The aim is to find the pressure at which NaCNO (R3m) has a lattice parameter c of 15.065 Å, to within 0.008 Å. Runs are made with r2SCAN in GPAW 26.7.0. The available settings are 0, 2.5, 5 and 7.5 GPa. Runs at other values are not possible.

Run 1 is at 5 GPa. It gives 15.036 Å. Current value: too low. Because pressure usually shortens the lattice parameters, the search moves toward 2.5 GPa. Result: 15.047 Å. The linear estimate from the last two runs is about -1.6 GPa. The nearest setting that can be used is 0 GPa. It gives 15.085 Å. Settings 0 GPa and 2.5 GPa are neighbours, and their results bracket 15.065 Å. Neither is close enough. The nearest result comes from 2.5 GPa (15.047 Å). Linear interpolation puts the target near 1.3 GPa.